### The strain along [010] under uniaxial stress at which MnFeCo5Pt (Pmmm) reaches the wanted mean nearest-neighbour distance

In this part we want to find the strain along [010] under uniaxial stress at which the mean nearest-neighbour distance of MnFeCo5Pt (Pmmm) reaches 2.4857 Å, within 0.0010 Å. To answer this we ran calculations with MACE-MPA-0 in MACE 0.3.16. Our choice was restricted to the settings we could actually run, which were -2, -1, 0, +1 and +2 %.

We started at 0 % and got 2.4932 Å. So far the value is too high. We know that stretching a crystal usually moves its atoms apart, so the next step was -1 %, which gave 2.4861 Å. This is close enough to 2.4857 Å, and we are done after two runs.